The search concerns 10 films with (001) faces that contain tellurium, of which one with a surface energy of 0.51 J/m² (within 0.02 J/m²) is wanted. Each surface energy is calculated separately with PET-OMat-S in UPET 0.3.1. The table below lists the mean nearest-neighbour distance of the candidates as known from earlier calculations.

```
candidate	crystal structure	film	mean nearest-neighbour distance (Å)
TeO2(001)	P2_12_12_1	8.8 Å	1.8826
Ru2Sb2TeS(001)	P2_1	12.0 Å	2.4655
MnTe2(001)	Pa-3	12.6 Å	2.6088
Pb3TeSe2(001)	Immm	13.2 Å	2.9665
GeTe(001)	P4/nmm	17.7 Å	2.8177
KNaTe(001)	Pnma	14.1 Å	3.2115
SnTe(001)	rock salt	9.4 Å	3.1078
ReTeS(001)	F-43m	10.0 Å	2.4761
Cr3Te4(001)	C2/m	6.1 Å	2.5701
Ta4InTe4Se4(001)	F-43m	16.8 Å	2.6304
```

Earlier results for films with (001) faces that contain tellurium indicate that a larger mean nearest-neighbour distance mostly comes with a lower surface energy, and the candidates are chosen with this in mind.

As the first candidate, ReTeS(001) is calculated, and its surface energy comes out as 0.56 J/m². This is too high, so a crystal with a larger mean nearest-neighbour distance is taken next: Cr3Te4(001), with 2.5701 Å. It gives 0.61 J/m². The value obtained for Cr3Te4(001) does not follow the expected tendency and moves away from the target. The mean nearest-neighbour distance alone is thus not decisive, and the search proceeds. As the value is too high, MnTe2(001) is calculated next, its mean nearest-neighbour distance being larger at 2.6088 Å. The result is 0.51 J/m². With this result, the search is concluded. This crystal meets the target.